At which biaxial strain in the (100) plane would the mean nearest-neighbour distance of Al5Cu3Ag2 (Cm) come to 2.485 Å, within 0.001 Å? This was determined by PET-OMAD-S calculations in UPET 0.3.1. The workflow allowed runs at -2.4, -1.6, -0.8 and 0 % and at no other settings.

The search began at -2.4 %, which gave 2.472 Å.

Because stretching a crystal usually moves its atoms apart, a result that was too low indicated which side to search next. The workflow ran -0.8 % and obtained 2.485 Å.

This met the tolerance, and no further runs were needed. In total, two runs were made.